The aim is a uniaxial stress of 2.655 GPa for WMoTe2Se2 (P-6m2), within 0.300 GPa, by changing the strain along [11-20] under uniaxial stress. Each setting was calculated with rev-vdW-DF2, using VASP. Keep in mind that we can only run the calculations at -2, -1, +1 and +2 %, so the answer has to be one of those settings.

The first run, at -1 %, gives -1.544 GPa.

The current result is too low, and more stretching needs more tensile stress. Putting those two together, the next setting to try was +2 %. It gave 2.705 GPa.

This is close enough to the target of 2.655 GPa, and the search ends after two runs.